My goal was to find, among 9 crystals that contain tin, one whose mean nearest-neighbour distance comes to 2.502 Å within 0.030 Å. I ran PBEsol calculations in the unnamed code for one candidate at a time.

The mean atomic mass is already known for every candidate, and I list it below.

```
candidate     structure  mean atomic mass (u)
Ge11Sn3             R3m                    83
ZrHf2Sn3N8           P1                    65
Co3W3Si2GeSn         Pm                    98
ZrSiGeSnO8          P-1                    37
Ni4AgSn2Sb       I4/mmm                    88
Cu2Sn3            P-3m1                    97
Si5SnC6              Cm                    28
V6AlSn             Pm-3                    56
GeSnSe2            R-3m                    87
```

Earlier results for crystals that contain tin show that those with a higher mean atomic mass mostly have a larger mean nearest-neighbour distance, so I used that to guide my choice.

The first candidate was V6AlSn. Its mean nearest-neighbour distance is 2.373 Å. That was too low. I tried Ge11Sn3 next, with a mean atomic mass of 83 u, which is higher, and found 2.506 Å. So this is the crystal I was looking for, and I stopped after two runs.